My aim was a crystal with a surface energy of 1.022 J/m², within 0.050 J/m², chosen from 13 films that contain indium. I calculated each candidate's surface energy in turn with r2SCAN in VASP 6.6.1.

Before choosing, it helps to look at the mean nearest-neighbour distance of the candidates, which earlier calculations have already supplied. The table below gathers them.

| candidate | crystal structure | film | mean nearest-neighbour distance (Å) |
|---|---|---|---|
| In3Sb2As(100) | I-4m2 | 9.0 Å | 2.7343 |
| AlIn2SbAs2(100) | Imm2 | 4.4 Å | 2.5397 |
| In2O3(010) | Pbcn | 8.3 Å | 2.1064 |
| InP(11-20) | wurtzite | 4.2 Å | 2.4837 |
| Ga2In3As3P2(11-20) | R3m | 8.3 Å | 2.4741 |
| InI(100) | Cmcm | 9.5 Å | 3.1922 |
| Ga2In3P5(100) | I-4m2 | 6.0 Å | 2.4464 |
| InCd2CuS4(100) | I-42m | 14.1 Å | 2.3927 |
| Al2GaInN4(010) | Cm | 4.8 Å | 1.8714 |
| YScInN3(010) | Imm2 | 7.0 Å | 2.2930 |
| InN(11-20) | wurtzite | 5.4 Å | 2.0965 |
| GaIn4As5(11-20) | R3m | 4.2 Å | 2.5336 |
| InCuTe2(110) | I-42d | 6.7 Å | 2.5862 |

Among films that contain indium, earlier results suggest that a larger mean nearest-neighbour distance mostly goes with a lower surface energy. That gave me a way to choose.

I began with InP(11-20) and got 0.556 J/m².

Since the value is too low, I chose YScInN3(010), with a mean nearest-neighbour distance of 2.2930 Å, which is smaller. The result is 1.098 J/m².

Fitting a straight line to the last two results suggests a mean nearest-neighbour distance of about 2.3197 Å. The nearest remaining candidate, InCd2CuS4(100) with 2.3927 Å, gives 1.010 J/m².

This crystal fits the target of 1.022 J/m², and I stopped there after three runs.